Which thickness of a film with (11-20) faces gives TiMoN2 (P-6m2) a work function of 4.025 eV, allowing 0.002 eV? The answer comes from calculations with PBE, run in VASP. Runs can only be done at 4.3, 5.7, 7.2 and 8.6 Å. Nothing in between is available.

At 5.7 Å, the first calculation yields 3.980 eV.

The first value lies below the target. Which way to move is not yet known, so a second run follows at 7.2 Å, with 4.026 eV.

After two runs, the setting 7.2 Å gives 4.026 eV and meets the target.